## Progress on adjusting biaxial strain in the (010) plane to bring the minimum optical phonon frequency of LuGaAsP (Pmm2) to a target value

The question for LuGaAsP (Pmm2) is at which biaxial strain in the (010) plane its minimum optical phonon frequency reaches 47 cm⁻¹, within 1 cm⁻¹. We answer it with PBEsol calculations in VASP. We can run the calculation at -1.6, -0.8, 0, +0.8 and +1.6 %, but not at settings between these values.

The first run, at +1.6 %, gives 52 cm⁻¹.
The first run already used the setting at the end of the range, and its value came out too high. Only settings on one side remain, so the next run used +0.8 %, which gave 51 cm⁻¹.
The last two runs define a straight line that crosses the target at about −2.40 %. At −1.6 %, the closest setting we can use, the result is 39 cm⁻¹.
Drawing a straight line through the last two results puts the target at roughly 0.00 %. The next run was therefore at 0 %, the nearest available setting, and gives 47 cm⁻¹.
This result is inside the tolerance, so the search is complete.